Which of 9 crystals that contain arsenic reaches a Young's modulus of 78.8 GPa within 0.6 GPa? I address this with GFN1-xTB calculations in tblite, one candidate after another.

I start from the mean nearest-neighbour distance values of the candidates, known from earlier calculations and collected in the following table.

| candidate | mean nearest-neighbour distance (Å) |
|---|---|
| Al2Ga4SbAs2P3 (Cm) | 2.44 |
| AlGa7Sb2As6 (R3) | 2.48 |
| Ga4InAs2P3 (Cm) | 2.44 |
| Al4AsP3 (R3m) | 2.39 |
| Ga4SbAsP2 (P-42m) | 2.49 |
| Ga6As4PN (Cm) | 2.34 |
| Ga7As3P4 (R3m) | 2.45 |
| Ga4InAs5 (I-4) | 2.49 |
| BAs (rock salt) | 2.26 |

Since earlier results for crystals that contain arsenic mostly pair a larger mean nearest-neighbour distance with a lower Young's modulus, I use the mean nearest-neighbour distance to pick which candidate to try.

A first calculation for Ga4InAs5 yields 70.3 GPa. With the result below the target, I move to AlGa7Sb2As6, whose mean nearest-neighbour distance of 2.48 Å is smaller. The calculation gives 76.7 GPa. Too low. A crystal with a smaller mean nearest-neighbour distance comes next, namely Ga7As3P4 at 2.45 Å, which gives 89.0 GPa. I conclude the search after three runs without finding the wanted crystal. The search rule, together with the computed values, places the required mean nearest-neighbour distance between 2.45 Å and 2.48 Å, and none of the candidates not yet tried lies there. Of all results, the value for AlGa7Sb2As6, 76.7 GPa, came closest.